# Screening crystals of space group P2/m for a target maximum zone-centre phonon frequency without LO shift

Among 15 crystals of space group P2/m, the aim is to find one with a maximum zone-centre phonon frequency without LO shift of 253.8 cm⁻¹, within 20.0 cm⁻¹. The maximum zone-centre phonon frequency without LO shift is calculated with MACE-MPA-0 in MACE 0.3.16, one candidate at a time.

The candidates and their known mean atomic masses are listed below.

| candidate | mean atomic mass (u) |
|---|---|
| LiMgHBr2 | 38 |
| Al2CuRh | 55 |
| Al8CoNi4Pt | 50 |
| HfMo3N4 | 65 |
| CoNi2Cu | 60 |
| HfNb3 | 114 |
| Ru5Si3Ge2 | 73 |
| Cd2Sn4Se3S3 | 86 |
| Ti3TaO8 | 38 |
| TaNbW2 | 160 |
| IrRu3O8 | 52 |
| Zn2GaAgO4 | 47 |
| SiGe2SnO8 | 35 |
| IrMoTe2Se2 | 117 |
| AlCu5 | 57 |

Earlier work on crystals of space group P2/m links the mean atomic mass to the maximum zone-centre phonon frequency without LO shift inversely. Where the mean atomic mass is higher, the maximum zone-centre phonon frequency without LO shift mostly falls. This guides the selection. The calculation begins with HfNb3 and yields 160.8 cm⁻¹. This result is too low. A crystal with a lower mean atomic mass is taken next. This is Ru5Si3Ge2, with a mean atomic mass of 73 u, and it gives 342.3 cm⁻¹. Drawing a straight line through the two latest results gives a mean atomic mass of roughly 93 u. Among those left, Cd2Sn4Se3S3 lies nearest, at 86 u. It yields 193.3 cm⁻¹. The search ends without a match. The results so far and the rule that guided the search put the mean atomic mass of the wanted crystal between 73 u and 86 u. None of the untried candidates falls in that range. The closest result was that of Cd2Sn4Se3S3, at 193.3 cm⁻¹.